To identify which of 12 crystals of four elements has a minimum direct gap of 1.5 eV within 0.1 eV, we compute the minimum direct gap of individual candidates sequentially with r2SCAN in VASP.

Earlier calculations provide the mean nearest-neighbour distance for every candidate, as summarised in the following table.

| candidate | mean nearest-neighbour distance (Å) |
|---|---|
| AlGaSbAs (Cm) | 2.5122 |
| MgCdGe2O4 (Pm) | 1.9183 |
| Cd7Te5SeS (Cm) | 2.7202 |
| Hf2SnPb3O9 (Amm2) | 2.1034 |
| Mg2AlCuS4 (I-42m) | 2.3163 |
| Hf2NiPtGe2 (P-4m2) | 2.5553 |
| KLiHgTe2 (I-4m2) | 3.0587 |
| Mg3Zn2CdSe6 (P3m1) | 2.5190 |
| Zn2Si2As3P (C2) | 2.3270 |
| BeCd5Se3S3 (P3m1) | 2.4818 |
| Sc2In2As3F3 (C2) | 2.3115 |
| YAlBN3 (P3m1) | 1.7867 |

For crystals of four elements, prior data suggest that the mean nearest-neighbour distance and the minimum direct gap move in opposite directions: a larger mean nearest-neighbour distance mostly coincides with a smaller minimum direct gap. This relation is used to guide the search.

The first candidate is Mg2AlCuS4, with a calculated minimum direct gap of 2.6 eV. The value lies above the target. The next candidate, Cd7Te5SeS, has a larger mean nearest-neighbour distance of 2.7202 Å and gives 0.9 eV. Drawing a straight line through the last two points, the target corresponds to a mean nearest-neighbour distance near 2.5776 Å. Of those left, Hf2NiPtGe2 is closest at 2.5553 Å, and its result is 0.7 eV. Contrary to the rule of thumb, Hf2NiPtGe2 moved the result away from the target. Evidently the mean nearest-neighbour distance does not account for everything, and the search goes on. With the result too low, Zn2Si2As3P is selected for its smaller mean nearest-neighbour distance (2.3270 Å). Its calculated value is 1.4 eV. Its result meets the target of 1.5 eV, so this is the crystal that was looked for.